Find the thickness of a film with (11-20) faces for which the surface energy of TaWN2 (P-6m2) equals 2.158 J/m², within 0.020 J/m². The calculations use PBE and run in Quantum ESPRESSO. Calculations are available only at 4.4, 5.8, 7.3 and 8.7 Å.

First, a run at 7.3 Å. This gives 2.120 J/m².
The value falls short of the target. A second point is needed to see the trend. At 5.8 Å we get 2.170 J/m².
This is within the tolerance, so the search ends.